# Setting the lattice parameter c of GaInN2 (R-3m) by varying the share of In replaced by Al

The aim here is to find the share of In replaced by Al at which the lattice parameter c of GaInN2 (R-3m) comes to 5.36 Å, within 0.02 Å. Each step is a PBE calculation run in Quantum ESPRESSO 7.5. Since calculations could be done at 0, 33.3, 66.7 and 100 % only, the question must be answered among these values.

A first calculation at 100 % yields 5.12 Å. The first run used a setting at the end of the available range, and its result was too low. Only settings on one side therefore remain, and the next to try is 33.3 %, which gives 5.35 Å. This is within the tolerance, so the search ends here.